How the pressure sets the minimum direct gap of Si3N4 (P6_3/m)

Our aim is a minimum direct gap of 4.43 eV for Si3N4 (P6_3/m), within 0.01 eV, by choosing the pressure. We find the right setting through PBEsol calculations done with VASP. The settings open to us are limited to 0, 3, 6 and 9 GPa, so only these can be considered.

A first run at 6 GPa gives a value of 4.46 eV.

We are too high so far, but one point alone does not show the direction. A run at 9 GPa gives 4.50 eV.

A straight line through the last two runs reaches the target at about 3.7 GPa. The nearest setting available is 3 GPa, which gives 4.42 eV.

This value is close enough to the target, so the search is finished.